**Finding the biaxial strain in the (010) plane that gives Ni3Se4 (C2/m) a chosen volume per atom**

Calculations with SevenNet-0 in SevenNet 0.13.0 determine the biaxial strain in the (010) plane that brings the volume per atom of Ni3Se4 (C2/m) to 17.44 Å³ within 0.03 Å³. The available settings are limited to 0, +1.5, +3 and +4.5 %.

First run at 0 % gives 16.87 Å³. Current value: too low. Because stretching a crystal usually gives it more volume, the search moves to +1.5 % and obtains 17.05 Å³. The last two runs, joined by a straight line, put the target near +4.8 %. At +4.5 %, the closest setting available: 17.42 Å³. The search is complete after three runs, as this result lies within tolerance.